The task: find, among 8 crystals that contain sulfur, a crystal whose band gap equals 4.18 eV to within 0.10 eV. r2SCAN+rVV10 calculations in the unnamed plane-wave code handle one candidate at a time.

The mean atomic mass is known beforehand for every candidate, as the table shows.

| candidate | structure | mean atomic mass (u) |
|---|---|---|
| TaS2 | CdI2 type | 81.69 |
| ZnS | R3m | 48.72 |
| MgS | wurtzite | 28.18 |
| CdS | Fm-3m | 72.23 |
| MoS2 | 2H-MoS2 type | 53.36 |
| Hf2S | P6_3/mmc | 129.68 |
| PbS | Pnma | 119.63 |
| BaS3 | P-42_1m | 58.38 |

To choose candidates, we use a trend from earlier results: among crystals that contain sulfur, a higher mean atomic mass mostly comes with a smaller band gap. TaS2 comes first. Its band gap is 0.00 eV. The result falls short of the target. Next comes MgS, whose mean atomic mass is lower at 28.18 u, and it yields 4.12 eV. The result satisfies the target 4.18 eV, so the search ends here. It takes two runs.